To find which of 11 crystals that contain carbon has a mean nearest-neighbour distance of 2.065 Å within 0.010 Å, I calculated the candidates one by one using UPET at the PET-OMat-S level. For all candidates the mean atomic mass is known beforehand, as shown here.

| candidate | structure | mean atomic mass (u) |
|---|---|---|
| WSi2C3 | P3m1 | 46 |
| ZrSi5Ge3C3 | Pm | 40 |
| Ta2Nb3WC3N3 | P31m | 75 |
| Hf2Nb3C2N3 | C2/m | 70 |
| SiP2C | P1 | 26 |
| TiTaC2 | P4/mmm | 63 |
| Ti2TaSiC2 | P3m1 | 55 |
| Si6SnC | R3m | 37 |
| MgSc2C2 | P-3m1 | 28 |
| Hf2TaNbC4 | C2/m | 85 |
| LiScC2 | P4/nmm | 19 |

Earlier results show a tendency among crystals that contain carbon: a higher mean atomic mass mostly goes with a larger mean nearest-neighbour distance. This served as a guide for the choice.

1. I began with Hf2TaNbC4, which gave 2.264 Å.
2. This is too high, so I turned to a crystal with a lower mean atomic mass: TiTaC2, whose mean atomic mass is 63 u. It gave 2.203 Å.
3. The value was too high. ZrSi5Ge3C3 has a lower mean atomic mass (40 u) and gave 2.070 Å.

This crystal is the one that was sought, and the search ended after three runs.